### The pressure at which Rb2SrSnIBr5 (Pmmm) reaches a target volume per atom

Which pressure yields a volume per atom of 38.213 Å³ (within 0.200 Å³) for Rb2SrSnIBr5 (Pmmm)? We answer with PET-MAD-S 1.6+D3(BJ) calculations in UPET. The set of possible settings consists of 0, 0.5, 1 and 2 GPa and nothing in between.

The first run, at 1 GPa, gives 39.608 Å³. We know that pressure lowers the volume per atom. With the current value too high, this points to 2 GPa, which yields 38.126 Å³. This matches the target 38.213 Å³ within the tolerance, so no further run is needed. The search uses two runs.